Adjusting strain along [010] under uniaxial stress to reach a chosen volume per atom in Zn2Cd2HgS5 (Cm)

This search looks for the strain along [010] under uniaxial stress at which Zn2Cd2HgS5 (Cm) reaches a volume per atom of 23.783 Å³, within 0.006 Å³. I ran the calculations with PBE in VASP. Calculations can be carried out at -0.5, 0, +0.5 and +1 % and at no other setting.

Starting point: 0 %, result 23.700 Å³. So far the result is too low. It is known that stretching a crystal usually gives it more volume. On that basis I continued with +0.5 %, which gave 23.743 Å³. From a straight line through the last two runs I expected the target near +0.97 %. The run at +1 %, the nearest setting, gave 23.785 Å³. The result lies within the tolerance of the target, so no further runs are needed.

The following table gives each run I performed, in the order in which it was done.

```
strain (%)  volume per atom (Å³)
0                         23.700
0.5                       23.743
1                         23.785
```